Screening crystals that contain silicon for formation energy

The aim is a crystal among 14 crystals that contain silicon whose formation energy is 0.19 eV/atom, within 0.03 eV/atom. The formation energy is obtained with r2SCAN in GPAW 26.7.0 for one candidate after another. The following values of volume per atom come from earlier calculations on the candidates.

```
candidate	volume per atom (Å³)
SiGeO4 (Cmmm)	8.59
Mg2SiGeP4 (I-4)	21.50
Co3PtSi2Sn2 (Pm)	15.04
MgIr2Si (Heusler)	13.42
Ti2NbVSi8 (C222)	13.81
HfTaSiC (R3m)	14.75
Si2Ge9Sn (Cm)	23.25
Co2NiSi6 (I4/mmm)	12.71
HfTa2Si6 (C222)	14.96
NiPtRu2Si4 (Pm)	13.57
Si2Ge3Sn (Imm2)	23.55
SiGe (wurtzite)	21.43
Si5Sn (I-4m2)	22.32
Si7Ge2Sn7 (P3m1)	26.47
```

Earlier results for crystals that contain silicon show that those with a larger volume per atom mostly have a higher formation energy. This trend guided the choice of candidates.

1. For Mg2SiGeP4, the first candidate, the formation energy comes out as −0.47 eV/atom.
2. Too low, so the search moves to a larger volume per atom. Si7Ge2Sn7, with 26.47 Å³, gives 0.17 eV/atom.

The search ends with Si7Ge2Sn7: its value of 0.17 eV/atom meets the target after two runs.